Using r2SCAN+rVV10 in VASP, the defect formation energy is calculated candidate by candidate until one of the 13 selenium vacancies comes within 0.07 eV of 1.79 eV. Each candidate's maximum shift of a host atom comes from earlier calculations and is shown in the following table.

| candidate | crystal structure | defect | max. shift of a host atom (Å) |
|---|---|---|---|
| NbW2MoSe8 | Pmm2 | Se vacancy (next to 1 Mo and 2 W), cell of 23 atoms | 0.1 |
| W4TeSe7 | P3m1 | Se vacancy (site 6 of 7), cell of 35 atoms | 0.1 |
| MoTeSe | P6_3mc | Se vacancy, cell of 23 atoms | 0.0 |
| NbWMo2Se8 | P-6m2 | Se vacancy (site 3 of 4), cell of 35 atoms | 0.1 |
| NbW3Se8 | Pmm2 | Se vacancy (site 4 of 4), cell of 23 atoms | 0.3 |
| PtSnSe4 | P2/m | Se vacancy (next to 1 Pt and 2 Sn), cell of 23 atoms | 0.7 |
| MoSeS | P-6m2 | Se vacancy, cell of 23 atoms | 0.1 |
| W2TeSe3 | P3m1 | Se vacancy (site 3 of 6), cell of 35 atoms | 0.1 |
| W2Mo2Te5Se3 | P3m1 | Se vacancy (site 3 of 3), cell of 35 atoms | 0.1 |
| TiMo3Se4S4 | Pmm2 | Se vacancy (next to 1 Mo and 2 Ti), cell of 23 atoms | 0.4 |
| TiMo3Te6Se2 | P3m1 | Se vacancy (next to 3 Mo), cell of 35 atoms | 0.5 |
| Mo4Te4Se3S | Pm | Se vacancy (site 1 of 3), cell of 23 atoms | 0.1 |
| WMoTeSe3 | P3m1 | Se vacancy (site 1 of 3), cell of 23 atoms | 0.0 |

The choice of candidates follows a pattern seen in earlier results for selenium vacancies: a larger maximum shift of a host atom mostly comes with a lower defect formation energy.

The first candidate is the Se vacancy in Mo4Te4Se3S, and its defect formation energy comes out as 3.42 eV. The result exceeds the target. Moving to a larger maximum shift of a host atom, the next candidate is the Se vacancy in PtSnSe4 (0.7 Å), which gives 1.75 eV. This is the crystal that was looked for, so the search ends here.